AlN (P6_3/mmc): locating a target electron affinity as a function of thickness of a film with (10-10) faces

The thickness of a film with (10-10) faces required for the electron affinity of AlN (P6_3/mmc) to reach 2.90 eV, within a tolerance of 0.02 eV, is located by a series of PBE+D3(BJ) runs in VASP 6.6.1. Prior to these calculations, all structures were relaxed with PBE. The accessible settings were limited to 5.7, 8.6, 11.5 and 14.3 Å, and no intermediate values were considered.

An initial run at 5.7 Å yields 3.25 eV. The value from the first run at an extreme setting was found to be too high, which left settings on one side only. 8.6 Å was taken next and gave 3.02 eV. The last step went in the right direction but not far enough, so 11.5 Å is tried next, giving 2.91 eV. The tolerance is therefore satisfied, and the search was completed after three runs.